Which of 12 crystals that contain vanadium reaches a density of 5.88 g/cm³, within 0.20 g/cm³? We answer by computing candidates in turn with r2SCAN in VASP. The following table gives the known mean atomic mass for all candidates.

| candidate | structure | mean atomic mass (u) |
|---|---|---|
| V2GaInO8 | P-1 | 35 |
| Nb3VO8 | Cmmm | 38 |
| VMoN2 | Pmm2 | 44 |
| HfV3O8 | C2/m | 38 |
| VW3O8 | Cmmm | 61 |
| V2Pb3O7 | I4/mmm | 70 |
| NbVSiN | R3m | 46 |
| Na3VSe4 | I-43m | 54 |
| V2Ru3MoSi3 | Amm2 | 65 |
| V4AsC2Cl | P-6m2 | 42 |
| TiVO4 | Cm | 27 |
| TiVN2 | P-3m1 | 32 |

In earlier results for crystals that contain vanadium, a higher mean atomic mass usually accompanies a higher density. Candidates are chosen with this in mind.

The first candidate is VW3O8. Its density comes out as 9.21 g/cm³.

The value lies above the target, so we move to a lower mean atomic mass. V2GaInO8 has 35 u and gives 5.48 g/cm³.

The value lies below the target, so we move to a higher mean atomic mass. Nb3VO8 has 38 u and gives 5.52 g/cm³.

The result undershoots. A higher mean atomic mass should help, so we take V4AsC2Cl (42 u). It returns 5.81 g/cm³.

This lies within the tolerance, so this crystal is the one looked for.